### Pressure required for a target lattice parameter c in Co2NiIr (P4/mmm)

The question considered is which pressure brings the lattice parameter c of Co2NiIr (P4/mmm) to 6.9173 Å, with a tolerance of 0.0080 Å. It is answered by PBE calculations in VASP 6.6.1. The search is restricted to the computed settings, namely 0, 4, 8 and 12 GPa.

The run at 0 GPa, the first of the series, gives 7.0889 Å. As pressure usually shortens the lattice parameters, and the value obtained so far was too high, the search continued with 8 GPa. The result was 6.9749 Å. A straight line through the last two runs reaches the target at about 12.0 GPa. The nearest available setting is 12 GPa, which gives 6.9196 Å. The search therefore ends, having required three runs in total.